How the biaxial strain in the (10-10) plane sets the mean nearest-neighbour distance of ZnO (wurtzite)

We look for the biaxial strain in the (10-10) plane that brings the mean nearest-neighbour distance of ZnO (wurtzite) to 1.9796 Å, with a tolerance of 0.0010 Å. The calculations use PBEsol as implemented in VASP 6.6.1. Runs can be carried out at -2.4, -1.2, 0, +1.2 and +2.4 % but not in between or beyond these settings.

The first run, at 0 %, gives 1.9732 Å.

It is well established that stretching a crystal usually moves its atoms apart. With the current value too low, the sensible next choice is +1.2 %, and it yields 1.9800 Å. The result falls within the tolerance, which completes the search in two runs.